Which crystal should we pick? The candidates are 15 crystals that contain scandium. The goal is a linear thermal expansion coefficient at 300 K of 2.05 ×10⁻⁶/K, within 0.50 ×10⁻⁶/K. We compute the linear thermal expansion coefficient at 300 K of each candidate separately, with PBEsol in VASP.

Earlier calculations give the formation energy of each candidate. They are listed below.

| candidate | structure | formation energy (eV/atom) |
|---|---|---|
| MgScAg2 | Heusler | −0.3015 |
| Sc6InSnC2 | Fm-3m | −0.8056 |
| ScVO4 | Cmcm | −2.9580 |
| ScAlIn2N4 | Cmmm | −0.6546 |
| ScInN2 | P4/mmm | −0.9052 |
| ScCo2Si2 | I4/mmm | −0.8585 |
| ScGaAg2 | Heusler | −0.3371 |
| ScInN2 | I-42d | −0.8648 |
| ScPO4 | I4_1/amd | −3.0257 |
| ScInAg2 | Heusler | −0.3588 |
| YScSi2O7 | C2 | −3.3088 |
| LuMg3Sc2 | P-3m1 | −0.0238 |
| Sc3TiRu4 | Im-3m | −0.5446 |
| ScN | rock salt | −2.0936 |
| ScCd | CsCl type | −0.3291 |

For crystals that contain scandium, past results show a trend. When the formation energy is higher, the linear thermal expansion coefficient at 300 K is mostly larger as well. We let this guide the search.

First up: Sc6InSnC2. We get a linear thermal expansion coefficient at 300 K of 7.96 ×10⁻⁶/K. Above the target, so the next candidate should have a lower formation energy. ScN, at −2.0936 eV/atom, gives 7.64 ×10⁻⁶/K. Too high, so the next pick has a lower formation energy. That is YScSi2O7, at −3.3088 eV/atom, and it comes out at 1.90 ×10⁻⁶/K. So this is the crystal that matches the target of 2.05 ×10⁻⁶/K. The search ends.